# Share of Si replaced by Sn as a control parameter for the Debye temperature of SiC (zinc blende)

At which share of Si replaced by Sn does SiC (zinc blende) reach a Debye temperature of 541.3 K, within 40.0 K? We determine this by MACE-MPA-0 calculations with MACE 0.3.16. In this protocol, the allowed settings are fixed to 0, 25, 50, 75 and 100 %. Intermediate settings cannot be run.

We start at 75 % and obtain 445.3 K. That is too low. With one run we cannot tell which way to go, so a second run is made at 25 %. It gives 742.4 K. Drawing a straight line through the last two results, we expect the target near 59 %. The closest setting we can use is 50 %. It gives 556.4 K. This lies within the tolerance around the target of 541.3 K, so the search ends after three runs.